## How the share of O replaced by F sets the lattice parameter a of RuWO5 (Amm2)

This section asks which share of O replaced by F gives RuWO5 (Amm2) a lattice parameter a of 3.7313 Å, within 0.0002 Å. Each run is a PBEsol calculation in Quantum ESPRESSO. The choice is restricted to the settings 0, 5, 10 and 20 %, since runs are possible at these values only.

The search begins at 20 %, with a result of 3.7082 Å.

With the first run already at an end of the range and its value too low, there was just one direction left to go. Moving that way to 5 % gave 3.7318 Å.

With the target bracketed by 5 % and 20 %, a run at 10 % is the natural next step, and it gives 3.7313 Å.

That is within the tolerance, so the search stops here.

For reference, every run described above is collected in the following table, in the order it was carried out.

```
share replaced (%),a (Å)
20,3.7082
5,3.7318
10,3.7313
```